**Which of the crystals that contain manganese has the wanted maximum atomic spin moment**

The task is to find, among 14 crystals that contain manganese, one with a maximum atomic spin moment of 3.18 μB, give or take 0.06 μB. Each candidate is calculated in turn with LDA (VWN) in FLEUR. A separate method, PBEsol, was used to relax the structures first. Each candidate's density of states near the Fermi level is already known from past calculations. The table gathers them in one place.

| candidate | structure | DOS within 0.2 eV of the Fermi level (states/eV per atom) |
|---|---|---|
| MnZn2Au | P4/mmm | 0.463 |
| MnFeCoPd | P4mm | 1.204 |
| MnNi2Sb | Heusler | 0.556 |
| Y2Mn2AlSb | Amm2 | 1.334 |
| Mn5Co3NiPt | P4mm | 0.890 |
| MnAu | CsCl type | 0.715 |
| MnFe2Ni5 | Cmmm | 1.067 |
| Mn3Ni2PtSb3 | P3m1 | 0.250 |
| Mn3Cu3Sn2 | P4mm | 0.739 |
| MnCo2Ni4Pd | P-4m2 | 1.481 |
| TaNbMn4 | F-43m | 1.712 |
| MnZn | CsCl type | 0.605 |
| BaYMn2O5 | P4/mmm | 0.367 |
| Mn3Fe3Sn2 | P4mm | 0.769 |

Among crystals that contain manganese, a higher density of states near the Fermi level usually goes with a smaller maximum atomic spin moment. The search uses this as a guide.

We start with Mn3Cu3Sn2. The calculation gives 2.59 μB. The result is too low. The next pick is MnZn2Au, with a lower density of states near the Fermi level of 0.463 states/eV per atom. It returns 2.67 μB. That is too low, so the next candidate should have a lower density of states near the Fermi level. The choice is Mn3Ni2PtSb3, whose density of states near the Fermi level is 0.250 states/eV per atom. It gives 3.59 μB. By a linear estimate, the target sits at a density of states near the Fermi level of about 0.345 states/eV per atom. The best match left is BaYMn2O5, whose density of states near the Fermi level is 0.367 states/eV per atom. The calculation gives 3.16 μB. That makes this crystal the answer. It took four runs to find it.